We search 11 crystals of space group Fm-3m for a crystal with an elastic constant C12 of 177.3 GPa, accepting deviations up to 7.0 GPa. Each candidate is calculated separately with PET-MAD-S 1.6 in UPET. Earlier calculations provide the volume per atom for every candidate, and these values are collected in the table below.

\begin{tabular}{lr}
\hline
candidate & volume per atom (Å³) \\
\hline
Li3Pb & 18.4 \\
Li3Hg & 17.1 \\
Ba2YTaO6 & 15.1 \\
Li3Zn & 16.2 \\
Sr3In & 39.4 \\
BaSrIn6 & 29.6 \\
Cs2WCl6 & 29.8 \\
AlIr7 & 14.1 \\
Rh7Sn & 14.3 \\
Na6I3N & 30.3 \\
Li3Mg & 20.9 \\
\hline
\end{tabular}

The choice of candidate follows a trend seen in earlier results for crystals of space group Fm-3m: where the volume per atom is larger, the elastic constant C12 is mostly lower.

The calculation for Li3Zn, the first candidate, yields 22.0 GPa. The result is below the target, so we continue with AlIr7, a candidate with a smaller volume per atom (14.1 Å³), and obtain 181.8 GPa. This lies within the tolerance around the target of 177.3 GPa, so this crystal is the one sought, found after two runs.